Among 9 crystals that contain tin, one with a volume per atom of 12.542 Å³, within 0.500 Å³, was sought. Candidates were calculated one after another with PBEsol, using VASP 6.6.1.

For all candidates, the mean atomic mass was known beforehand:

| candidate | structure | mean atomic mass (u) |
|---|---|---|
| Sc2In2GeSnSe8 | C222 | 81.6 |
| NiAg2Sn | Heusler | 98.3 |
| GaFe6Sn | P4/mmm | 65.4 |
| CaLaSn5Pb | Pmm2 | 122.5 |
| Sr3Ti2SnO9 | Cmmm | 41.4 |
| SiSn2C3 | Cmc2_1 | 50.3 |
| In2Ni3Sn | P-6m2 | 87.4 |
| Ta3GeSnC3 | R3m | 96.3 |
| Si7GeSnC3 | Cm | 35.3 |

In earlier results for crystals that contain tin, those with a higher mean atomic mass tended to have a larger volume per atom. Candidates were chosen with this in mind. SiSn2C3 was calculated first. Its volume per atom was 13.775 Å³. To bring the value down, Sr3Ti2SnO9 was calculated next, its mean atomic mass being 41.4 u and thus lower. The result was 12.362 Å³. The search ended here, since this was the crystal that had been sought.